This section follows a search for the biaxial strain in its plane that gives Ge3SnSe4 (single layer) a band gap of 1.25 eV, within 0.02 eV, the band gap being calculated with PBE in FLEUR. The calculations, however, can be carried out only at the settings -1.6, -0.8, 0, +0.8 and +1.6 %, and the answer must therefore be sought among these values.

A first calculation at -0.8 % yields 0.96 eV. Being too low, this calls for a change of setting, but its direction cannot be told from one run. A second run at 0 % gives 1.09 eV. Drawing a straight line through the last two points, one expects the target near +0.98 %. The run at +0.8 %, the nearest setting to this, yields 1.22 eV. The direction was right but the step too small, so the next run is made further on, at +1.6 %, and gives 1.26 eV. The value is within the tolerance, so the search stops at this point.